Among 8 point defects in crystals that contain zirconium, one with a defect formation energy of 3.24 eV within 0.20 eV is sought. Candidates are calculated one after another using LDA in GPAW 26.7.0. Each candidate's maximum shift of a host atom has been determined in earlier calculations. The values are as follows.

```
candidate  crystal structure                                                                               defect  max. shift of a host atom (Å)
ZrHfO4                 P-4m2  O vacancy (site 2 of 2), −0.75% biaxial strain in the (001) plane, cell of 23 atoms                          0.076
ZrBeSi              P6_3/mmc                                                  Be-on-Si antisite, cell of 24 atoms                          0.070
Zr3TiC4                Pm-3m                                                         Ti vacancy, cell of 31 atoms                          0.178
Zr3NbO8                 Pmm2                                            O vacancy (site 2 of 6), cell of 23 atoms                          0.315
ZrS2                       –                                            S-on-Zr antisite, sheet, cell of 36 atoms                          0.189
ZrSiS                 P4/nmm                                                     B interstitial, cell of 25 atoms                          0.088
Zr2Ge2SeS               P4mm                     Ge-on-Zr antisite (next to 4 Ge, 4 S and 1 Se), cell of 24 atoms                          0.073
ZrNbO4                 P-4m2                                                  Nb-on-Zr antisite, cell of 24 atoms                          0.123
```

Earlier results for point defects in crystals that contain zirconium show that those with a larger maximum shift of a host atom mostly have a higher defect formation energy. This trend guides the choice of candidates.

1. The search begins with the O vacancy in Zr3NbO8, whose defect formation energy comes out as 5.82 eV.
2. Since the result is too high, the S-on-Zr antisite in ZrS2 is chosen next for its smaller maximum shift of a host atom (0.189 Å). Its calculation yields 8.48 eV.
3. For the S-on-Zr antisite in ZrS2, the value departs from the target rather than approaching it. The maximum shift of a host atom thus accounts for only part of the variation, and further candidates are needed. A result above the target calls for a crystal with a smaller maximum shift of a host atom. The next candidate, the Be-on-Si antisite in ZrBeSi (0.070 Å), gives 1.58 eV.
4. The last two results, taken on a straight line, point to a maximum shift of a host atom of about 0.099 Å. The closest remaining crystal, the B interstitial in ZrSiS with 0.088 Å, gives 3.31 eV.

With its result inside the tolerance, this crystal is the one sought, and no further candidates are examined.